# Finding the biaxial strain in the (10-10) plane that gives TaMoN2 (P6_3/mmc) a chosen mean nearest-neighbour distance

For TaMoN2 (P6_3/mmc), the aim is a mean nearest-neighbour distance of 2.1757 Å, within 0.0010 Å. The biaxial strain in the (10-10) plane is varied, and each setting is calculated with r2SCAN in VASP 6.6.1. Runs can be carried out at -1.5, -0.75, 0, +0.75 and +1.5 %, and at no other setting.

At 0 %, the first calculation gives 2.1966 Å. So far the value is too high. The relevant fact is that stretching a crystal usually moves its atoms apart. Accordingly, -0.75 % is tried next. Its result is 2.1861 Å. The last two runs define a straight line that meets the target at roughly -1.49 %. The setting -1.5 % lies closest to this. It gives 2.1759 Å. This meets the target of 2.1757 Å within the tolerance. Three runs were needed in total.

The following table summarizes every run in chronological order.

| strain (%) | mean nearest-neighbour distance (Å) |
|---|---|
| 0 | 2.1966 |
| -0.75 | 2.1861 |
| -1.5 | 2.1759 |